Searching crystals of space group Pm that contain germanium for a target longitudinal speed of sound

Among 13 crystals of space group Pm that contain germanium, we seek one with a longitudinal speed of sound of 5.9 km/s within 0.2 km/s. The calculations use PET-MAD-S 1.6 as implemented in UPET, one candidate at a time. Known values of the volume per atom, from earlier calculations, are listed for each candidate in the table.

| candidate | volume per atom (Å³) |
|---|---|
| Si4GeSn3 | 25.8 |
| Ge2SnPb | 30.5 |
| ZrSi3Ge2N8 | 12.1 |
| HfTiSiGe | 16.5 |
| W2Mo2Si5Ge3 | 13.9 |
| Pd3PtSi2Ge2 | 15.6 |
| Pd4Si3Ge | 15.1 |
| Zr3NbSi2Ge2 | 17.6 |
| Si8Ge6SnPb5 | 26.7 |
| Si5GeSnC5 | 12.7 |
| Si8Ge6Sn3Pb3 | 26.1 |
| TiSi4GeN8 | 11.3 |
| Zr2Nb2Si3Ge | 16.6 |

Previous results on crystals of space group Pm that contain germanium indicate that the longitudinal speed of sound is mostly lower where the volume per atom is larger. The search relies on this trend.

The search begins with Si8Ge6Sn3Pb3. Its longitudinal speed of sound is 4.4 km/s.

The result is too low. We therefore pick a crystal with a smaller volume per atom: Zr3NbSi2Ge2, at 17.6 Å³. It gives 6.0 km/s.

This lies within the tolerance, so this crystal is the one looked for.